### Screening crystals that contain copper by transverse speed of sound

Among 9 crystals that contain copper, which has a transverse speed of sound of 1.7 km/s? We accept a deviation of 0.1 km/s. The transverse speed of sound comes from r2SCAN calculations in GPAW, one candidate at a time. The candidates and their known mean atomic mass are as follows.

\begin{tabular}{lr}
\hline
candidate & mean atomic mass (u) \\
\hline
Cu2HgBr4 (I-42m) & 92.47 \\
CuI (zinc blende) & 95.22 \\
AlCd2CuTe4 (I-42m) & 103.22 \\
Zn2InCuS4 (I-42m) & 54.67 \\
GaCuHg2Te4 (I-4) & 130.61 \\
Cu7W (Fm-3m) & 78.58 \\
NaCuS (P4/nmm) & 39.53 \\
In2Cu2SeS3 (C2) & 66.49 \\
Mg2InCuS4 (I-42m) & 44.40 \\
\hline
\end{tabular}

Earlier results for crystals that contain copper link the two properties: a higher mean atomic mass usually means a lower transverse speed of sound. We use this to choose. The first candidate is In2Cu2SeS3. Its transverse speed of sound comes out as 2.3 km/s. The value is too high. Next comes CuI, whose mean atomic mass is higher, at 95.22 u. It gives 1.6 km/s. That matches the target of 1.7 km/s. The search ends here.